Question: which of 9 crystals of space group P3 that contain sulfur reaches a formation energy of -1.78 eV/atom, within 0.03 eV/atom? I compute candidates one by one using PBE in VASP. Known volumes per atom from earlier calculations, one per candidate:

| candidate | volume per atom (Å³) |
|---|---|
| K3S2O | 27.21 |
| Dy6MnSi2S14 | 20.78 |
| Si2GeSnS8 | 31.91 |
| Tm6MnGe2S14 | 20.74 |
| Er6MnSi2S14 | 20.44 |
| K3SO2 | 23.19 |
| Nd6NiGe2S14 | 22.61 |
| Nd6MnSi2S14 | 22.51 |
| Tm6CoSi2S14 | 20.10 |

For crystals of space group P3 that contain sulfur, earlier results show volume per atom and formation energy mostly rising together: a larger volume per atom usually means a higher formation energy. I pick candidates accordingly.

I start with Nd6MnSi2S14, which gives -1.92 eV/atom. The result is below the target. Next is K3SO2, whose volume per atom is larger at 23.19 Å³. It gives -1.05 eV/atom. Too high. I pick Nd6NiGe2S14, with a smaller volume per atom of 22.61 Å³, and get -1.78 eV/atom. This crystal meets the target, which ends the search after three runs.